Goal: find the strain along [010] under uniaxial stress that gives Si4Ge3C (Amm2) a volume per atom of 18.147 Å³, to within 0.010 Å³. Each run is a PBEsol calculation in GPAW. The available settings are -1.6, -0.8, 0, +0.8 and +1.6 %. No other settings can be run.

We start at 0 %. The result is 18.255 Å³. Because stretching a crystal usually gives it more volume, a result that is too high calls for a move toward -0.8 %. That run gives 18.185 Å³. A straight line through the last two points gives about -1.23 %. The nearest available setting is -1.6 %. It yields 18.111 Å³. The search ends without a match. The target of 18.147 Å³ falls between the results for -1.6 % and -0.8 %, but both miss the tolerance. -1.6 % comes closest, at 18.111 Å³. Linear interpolation gives about -1.21 % for the target.